Target: a band gap of 2.037 eV, give or take 0.080 eV. Candidates: 10 crystals that contain lead. Method: HSE06 in VASP 6.6.1, one crystal per run. The geometries come from an earlier relaxation with r2SCAN+rVV10, not from the method used for the values.

For each candidate we already have the mean atomic mass:

| candidate | structure | mean atomic mass (u) |
|---|---|---|
| ScPbSbBr2 | P-6m2 | 106.7 |
| ScPbPBr2 | P-6m2 | 88.6 |
| PbO | zinc blende | 111.6 |
| ZnCdPb2O4 | P4mm | 82.0 |
| SrPbO2 | P4mm | 81.7 |
| CdPbTe2 | P-6m2 | 143.7 |
| LaPbPI2 | P-6m2 | 126.2 |
| Sr3PbO4 | I4mm | 66.8 |
| PbIF | P4/nmm | 117.7 |
| ZnPbSe2 | P-6m2 | 107.6 |

In earlier results for crystals that contain lead, mean atomic mass and band gap mostly move in opposite directions: a higher mean atomic mass, a smaller band gap. That tells us where to look.

The first crystal calculated is LaPbPI2. Result: 0.511 eV.

Below target. Next is ScPbPBr2, with a lower mean atomic mass of 88.6 u. Result: 1.700 eV.

A linear estimate puts the required mean atomic mass at about 77.9 u. Among the remaining crystals SrPbO2, at 81.7 u, is nearest. Its result is 1.994 eV.

This is the crystal that was sought, with a value matching 2.037 eV.